**Thickness of a film with (110) faces as a control on the ionisation energy of MgSiN2 (I-42d)**

The aim here is to find the thickness of a film with (110) faces at which MgSiN2 (I-42d) attains an ionisation energy of 5.347 eV, to within 0.006 eV. The ionisation energy is computed with PBEsol in VASP 6.6.1. It should be kept in mind that the calculations were restricted to 4.9, 6.5, 8.2 and 9.8 Å.

We begin at 6.5 Å, where the calculation yields 5.272 eV. The value lies below the target. Since one run alone cannot show the direction, we try 4.9 Å next and obtain 5.060 eV. The last step went the wrong way, so the next run is on the other side, at 8.2 Å. It gives 5.349 eV. This meets the target of 5.347 eV within the tolerance, which concludes the search after three runs.